### Choosing the biaxial strain in the (001) plane that gives Ag2Mo5 (Fmmm) a target density

In this exercise we ask at which biaxial strain in the (001) plane the density of Ag2Mo5 (Fmmm) reaches 10.82 g/cm³, within 0.01 g/cm³. We answer it with PBEsol calculations in VASP. The available settings are limited to -2.25, -1.5, -0.75 and 0 %.

The first run, at 0 %, gives 10.53 g/cm³.

So far the result is too low. Here it helps that stretching a crystal usually lowers its density. Following that, we move to -1.5 %, which gives 10.72 g/cm³.

The last two runs define a straight line that meets the target at around -2.29 %. At -2.25 %, the closest setting, we get 10.82 g/cm³.

That is within the tolerance of the target, so no further runs are needed.